Our aim was to locate the strain along [010] under uniaxial stress at which Mo5SiB2 (I4/mcm) has a mean nearest-neighbour distance of 2.2904 Å, allowing a deviation of 0.0010 Å, and we did this through a series of r2SCAN calculations in VASP. Our runs are restricted to -0.5, 0, +0.5 and +1 %, which means any answer must come from among these points.

Our starting point was +1 %, where the calculation gave 2.2989 Å. The value obtained so far was too high, and since stretching a crystal usually moves its atoms apart, the search moved to 0 %, which gave 2.2930 Å. Following a straight line through the previous two results, we expected to meet the target at about -0.44 %. The closest available setting, -0.5 %, gave 2.2879 Å. With the neighbouring settings -0.5 % and 0 % bracketing the target of 2.2904 Å but neither result within the tolerance, the search concluded without success. Of the two, -0.5 % came nearest, at 2.2879 Å. Linear interpolation between them gives an estimate of about -0.25 %.